Strain along [001] under uniaxial stress needed to reach a target transverse strain in TaNb2N3 (P2_1/m)

We look for the strain along [001] under uniaxial stress at which the transverse strain of TaNb2N3 (P2_1/m) equals -0.7 %, allowing a tolerance of 0.1 %. The answer comes from calculations with PBEsol in VASP 6.6.1. Calculations are available only at the following settings: -2, -1, +1 and +2 %.

The search starts at -2 %, and the value there is 0.7 %. The value so far is too high. Since a crystal that is stretched in one direction usually shrinks across it, the next setting to try is -1 %, which gives 0.4 %.

From the last two runs, a linear estimate places the target at roughly +2.7 %. The next run is at +2 %, the closest available setting, and yields -0.7 %. At +2 % the result, -0.7 %, lies close enough to -0.7 %, and the search ends after three runs.